Search for a prescribed density of states near the Fermi level among crystals that contain tin

Using VASP 6.6.1 with optB88-vdW, we screen 12 crystals that contain tin one by one for a density of states near the Fermi level of 0.83 states/eV per atom within 0.01 states/eV per atom.

The volume per atom of each candidate is known from earlier calculations, as listed below.

```json
[
  {"candidate": "LiPd2Sn (Heusler)", "volume per atom (Å³)": 16.0},
  {"candidate": "AgAuPd2Sn (P3m1)", "volume per atom (Å³)": 19.4},
  {"candidate": "GaAuPd2Sn (P3m1)", "volume per atom (Å³)": 19.1},
  {"candidate": "LiPt2Sn (Heusler)", "volume per atom (Å³)": 16.1},
  {"candidate": "LiIr2Sn (Heusler)", "volume per atom (Å³)": 15.1},
  {"candidate": "MnFeCoSn (F-43m)", "volume per atom (Å³)": 13.2},
  {"candidate": "NiCu2Sn (Heusler)", "volume per atom (Å³)": 14.1},
  {"candidate": "ZnSnB4 (Pmmm)", "volume per atom (Å³)": 11.0},
  {"candidate": "Ge2Sn5C3 (P3m1)", "volume per atom (Å³)": 21.4},
  {"candidate": "SiSn (P3m1)", "volume per atom (Å³)": 27.8},
  {"candidate": "LaRhSn3 (I4mm)", "volume per atom (Å³)": 25.5},
  {"candidate": "Ge3Sn (P3m1)", "volume per atom (Å³)": 27.2}
]
```

The choice is guided by earlier results for crystals that contain tin: those with a larger volume per atom mostly have a lower density of states near the Fermi level.

LiIr2Sn is tried first, with a density of states near the Fermi level of 0.28 states/eV per atom. Too low. A smaller volume per atom is needed, so MnFeCoSn (volume per atom 13.2 Å³) is calculated, giving 0.83 states/eV per atom. With this result, the crystal matching 0.83 states/eV per atom is found.